We searched for the strain along [001] under uniaxial stress that gave Si9C (Cm) a mean nearest-neighbour distance of 2.1649 Å, within 0.0008 Å. The calculations used Tersoff in LAMMPS. The available settings were -3.6, -2.4, -1.2 and 0 %. No others could be used.

We started at 0 %. The result was 2.1681 Å.

Stretching a crystal usually moves its atoms apart. The value so far was too high, so this fixed the side to search. We ran -2.4 % and obtained 2.1597 Å.

From the last two runs, a straight line gave about -0.9 %. We took -1.2 %, the closest available. It gave 2.1644 Å.

This was within the tolerance. The search stopped.

The table below lists all runs in the order they were made.

| strain (%) | mean nearest-neighbour distance (Å) |
|---|---|
| 0 | 2.1681 |
| -2.4 | 2.1597 |
| -1.2 | 2.1644 |